Calculations (PET-OMAD-S, UPET) are used to find at which strain along [100] under uniaxial stress the volume per atom of Al6Re (Cmcm) equals 16.26 Å³, to within 0.01 Å³. Runs are possible only at the following settings: 0, +0.8, +1.6 and +2.4 %.

The first run is made at 0 %. Result: 16.05 Å³.

Result so far: too low. It is known that stretching a crystal usually gives it more volume. Accordingly, +1.6 % was run next and gave 16.19 Å³.

The linear estimate is about +2.40 %. Nearest setting: +2.4 %. Result: 16.26 Å³.

The value is within the tolerance, and the search was stopped here, after three runs.